The mean nearest-neighbour distance of crystals that contain ruthenium and a search for a target value

There are 10 crystals that contain ruthenium to choose from, and the one wanted has a mean nearest-neighbour distance of 2.147 Å, to within 0.010 Å. Its mean nearest-neighbour distance is found by calculations with PBEsol in the unnamed code, done for one candidate after another.

Before the search starts, the mean atomic mass of each candidate is known. The values are given below.

| candidate | structure | mean atomic mass (u) |
|---|---|---|
| Ga4Ru3 | C2/m | 83 |
| NaRuO2 | R-3m | 39 |
| Al2Ru | Cmcm | 52 |
| CoRu | P4/mmm | 80 |
| FeCoRuGe | R-3m | 72 |
| NbGaRhRu | P4mm | 92 |
| TiPtRuSi2 | I-4m2 | 80 |
| CoNiRuSi6 | P3m1 | 43 |
| IrRu3 | Cu3Au type | 124 |
| RuW | Cmmm | 142 |

For crystals that contain ruthenium, previous calculations suggest that a higher mean atomic mass usually goes together with a larger mean nearest-neighbour distance. The search made use of this trend.

For the first candidate, IrRu3, the calculated mean nearest-neighbour distance is 2.674 Å.

This is too high, so the next candidate has a lower mean atomic mass: NaRuO2, with 39 u. It gives 2.141 Å.

With this value inside the tolerance, this crystal is the one that was looked for.